Share of Zn replaced by Cd needed for a chosen lattice parameter a in ZnO (zinc blende)

For ZnO (zinc blende), I need the share of Zn replaced by Cd that brings the lattice parameter a to 4.679 Å, within 0.030 Å. The runs use r2SCAN in the unnamed plane-wave code. The available settings are 0, 25, 50, 75 and 100 %, and nothing in between.

At 100 % the result is 5.072 Å. I started at one end of the available settings and the value was too high. Every remaining setting lies on one side. With 50 % the value is 4.804 Å. The last two points, joined by a straight line, put the target near 27 %. Closest available: 25 %. It gives 4.678 Å. That meets the target of 4.679 Å, and I end the search.